**A crystal with the wanted minimum direct gap among crystals of four elements**

Using VASP 6.6.1 with TPSS, candidates among 12 crystals of four elements are calculated one by one until one has a minimum direct gap of 2.48 eV, within 0.09 eV.

From previous calculations, the volume per atom of each candidate is listed below.

| candidate | volume per atom (Å³) |
|---|---|
| Al2InBN4 (P3m1) | 10.660 |
| SnPbTeSe (R3m) | 31.080 |
| ScTaSn2O6 (Amm2) | 13.868 |
| Ba2TaSbO6 (Fm-3m) | 15.530 |
| BaPbPBr (Pmm2) | 46.246 |
| Ba2TiSnO6 (Amm2) | 13.663 |
| Ba2TaBiO6 (Fm-3m) | 16.083 |
| Bi2Sb2Te5Se (Pm) | 33.819 |
| K2Mg2SbP (P4mm) | 29.041 |
| Ba2TaAsO6 (Fm-3m) | 14.373 |
| HfTiPb2O6 (Fm-3m) | 13.095 |
| Na2Mg2SbP (P4mm) | 24.707 |

For crystals of four elements, earlier results link a larger volume per atom with a smaller minimum direct gap in most cases. Candidates are picked with this in mind.

1. Run 1 is K2Mg2SbP. Result: 1.31 eV.
2. To bring the value up, Ba2TaAsO6 is chosen (volume per atom 14.373 Å³, smaller). Result: 2.34 eV.
3. On a linear estimate, the required volume per atom is about 12.379 Å³. The nearest remaining crystal, HfTiPb2O6 with 13.095 Å³, gives 2.54 eV.

Close enough to 2.48 eV, so this crystal is the answer. Stopped after three runs.